Al7Cu (C2/m): setting the lattice parameter a by way of the pressure

We want the pressure at which Al7Cu (C2/m) has a lattice parameter a of 9.677 Å, give or take 0.010 Å. To find it we run PBEsol calculations with VASP. Keep in mind, though, that runs are possible at 0, 1.5, 3 and 6 GPa and nowhere in between.

The first run is at 0 GPa, and it comes out at 9.698 Å.

The value so far is too high, and since pressure usually shortens the lattice parameters, the next setting to try is 1.5 GPa, which gives 9.644 Å. What we end up with is a target, 9.677 Å, caught between 0 GPa and 1.5 GPa, two adjacent settings whose results both miss it by more than the tolerance. Of the two, 0 GPa comes closer, giving 9.698 Å, and a linear estimate between them places the target at about 0.6 GPa.